**A chosen formation energy sought among crystals that contain arsenic**

The question was which of 10 crystals that contain arsenic has a formation energy of -0.3369 eV/atom, within 0.0100 eV/atom. The formation energy was calculated with PBE+D3 in CP2K 2026.2, for one candidate at a time. The mean atomic mass is already known for every candidate and is listed below:

| candidate | mean atomic mass (u) |
|---|---|
| Ga3In2As4P (R3m) | 76.95 |
| AlGaIn2As4 (P-4m2) | 78.25 |
| Ga3InAs4 (Amm2) | 77.96 |
| MgSiAs2 (I-42d) | 50.56 |
| AlCuAsI (R3m) | 73.09 |
| MgCdSi2As4 (I-4) | 61.57 |
| In2AsP (P3m1) | 83.88 |
| AlInSbAs (Pmm2) | 84.62 |
| GaIn5Bi5As (Pmm2) | 146.97 |
| Ga3Sb2As (P3m1) | 87.94 |

The candidates were chosen with the help of earlier results for crystals that contain arsenic, in which a higher mean atomic mass mostly goes together with a higher formation energy. A value of -0.2267 eV/atom was obtained for AlInSbAs, the first candidate. Too high a result was obtained, and the next candidate, MgCdSi2As4, was picked for its lower mean atomic mass of 61.57 u. Its result is -0.2445 eV/atom. The result exceeded the target, and MgSiAs2, whose mean atomic mass was 50.56 u, was chosen for its lower mean atomic mass. It gave -0.3385 eV/atom. This agrees with the target of -0.3369 eV/atom within the tolerance, and the search was concluded with this crystal. In total, three runs were made.